The question: which of 10 crystals of three elements has a density of 2.188 g/cm³, within 0.200 g/cm³? The density is calculated with LDA+U in SIESTA, one candidate at a time.

Each candidate's mean atomic mass is known in advance, as follows:

| candidate | structure | mean atomic mass (u) |
|---|---|---|
| ZrZnO3 | R-3 | 40.9 |
| MgTiO3 | R-3 | 24.0 |
| MgSnO3 | R-3 | 38.2 |
| TiSiO4 | P2 | 23.3 |
| Ti3SnO8 | Immm | 32.5 |
| PbTiO3 | cubic perovskite | 60.6 |
| HfTiO4 | I-4m2 | 48.4 |
| SnSiO4 | Pmmm | 35.1 |
| TiGeO4 | P6_3mc | 30.7 |
| HfGeO4 | Cmmm | 52.5 |

Earlier results for crystals of three elements show a trend. Those with a higher mean atomic mass mostly have a higher density. We use this to guide the choice.

The first candidate is SnSiO4. Its density comes out as 5.804 g/cm³. Above the target, so we move to a lower mean atomic mass. TiSiO4 (23.3 u) yields 2.365 g/cm³. The target was 2.188 g/cm³. This crystal meets it, so the search stops here.